Which of 9 crystals of space group Pnc2 has a lattice parameter a of 4.8463 Å, within 0.0200 Å? The lattice parameter a is calculated with r2SCAN in the unnamed plane-wave code, one candidate at a time.

For each candidate, the mean atomic mass is already available:

| candidate | mean atomic mass (u) |
|---|---|
| ZrHfO4 | 55.6 |
| TiVO4 | 27.1 |
| NbAlO4 | 30.6 |
| ScTaO4 | 48.3 |
| HfSnO4 | 60.2 |
| Y4S3O3 | 50.0 |
| SnSiO4 | 35.1 |
| TaAlO4 | 45.3 |
| ZrTiO4 | 33.8 |

For crystals of space group Pnc2, earlier results link a higher mean atomic mass to a larger lattice parameter a in most cases. The choice of the next candidate follows this trend.

First comes Y4S3O3. Its lattice parameter a is 7.2139 Å. The result is too high. A crystal with a lower mean atomic mass follows, TiVO4 at 27.1 u, and gives 4.8329 Å. Its result meets the target of 4.8463 Å within the tolerance, and the search among the crystals ends.